Finding the strain along [11-20] under uniaxial stress at which CoPtO2 (R-3m) has the wanted mean nearest-neighbour distance

The question for CoPtO2 (R-3m) is at which strain along [11-20] under uniaxial stress its mean nearest-neighbour distance reaches 1.9035 Å, within 0.0006 Å. We answer it with PBEsol calculations in VASP. The calculations can be done at -4.5, -3, -1.5 and 0 % and at no other settings.

The search begins at −3 %, with a result of 1.9048 Å. Our current value was too high. Physics helps here: stretching a crystal usually moves its atoms apart. That fixes the side of the next setting, −4.5 %, and the run there gave 1.9018 Å. No available setting meets the tolerance. The neighbours −4.5 % and −3 % bracket the target of 1.9035 Å, yet both miss it. Of the two, −3 % comes closest with 1.9048 Å, and interpolating linearly between them puts the target near −3.7 %.